Screening single layers for a target ionisation energy

Which of 8 single layers has an ionisation energy of 7.4 eV, to within 0.1 eV? We calculate the ionisation energy with HSE06 in Quantum ESPRESSO, one candidate at a time. The atomic positions and cell shapes come from an earlier relaxation with r2SCAN+D3(BJ). We start from values of band gap that were already calculated for every candidate:

| candidate | band gap (eV) |
|---|---|
| BeCl2 | 7.337 |
| MoS2 | 2.245 |
| SiP | 2.648 |
| ZrNCl | 2.914 |
| ScAlCl6 | 5.392 |
| TiS3 | 1.125 |
| CdCl2 | 5.189 |
| ZrS2 | 2.031 |

Earlier results for single layers show that those with a larger band gap mostly have a higher ionisation energy. We use this to guide the choice.

The first candidate is CdCl2, and its ionisation energy comes out as 8.9 eV. Since we are above the target, we choose a crystal with a smaller band gap. SiP, at 2.648 eV, gives 6.3 eV. We fall short of the target, so the next candidate is ZrNCl, with a larger band gap of 2.914 eV. Its result is 7.4 eV. At 7.4 eV, ZrNCl meets the target of 7.4 eV. This ends the search after three runs.